The question is which of 12 crystals of space group P-6m2 has a maximum zone-centre phonon frequency without LO shift of 610.00 cm⁻¹, within 10.00 cm⁻¹. The maximum zone-centre phonon frequency without LO shift is calculated for one candidate at a time with PET-OMat-S in UPET 0.3.1. From earlier calculations, the mean nearest-neighbour distances of the candidates are as follows.

| candidate | mean nearest-neighbour distance (Å) |
|---|---|
| Al2NiAgSn2 | 2.66 |
| Ta2VRu2N5 | 2.11 |
| ZrCo6PtGe5 | 2.47 |
| Hf6GaSn | 3.07 |
| FeCo2Pd | 2.51 |
| Fe2PI | 2.41 |
| ZrCo6NiGe5 | 2.44 |
| CaLiGa | 2.94 |
| Ni3Pd | 2.50 |
| TaVN2 | 2.14 |
| LaLuO3 | 2.30 |
| InNi4Ge | 2.44 |

Among crystals of space group P-6m2, a larger mean nearest-neighbour distance has mostly gone with a lower maximum zone-centre phonon frequency without LO shift in earlier results. The choice of candidates follows this trend.

Starting with InNi4Ge, the calculation gives 287.30 cm⁻¹.

With the result too low, TaVN2 is chosen for its smaller mean nearest-neighbour distance of 2.14 Å. It yields 626.77 cm⁻¹.

This is too high, so a crystal with a larger mean nearest-neighbour distance is next: LaLuO3, with 2.30 Å. It gives 607.11 cm⁻¹.

With this result, the crystal sought has been found.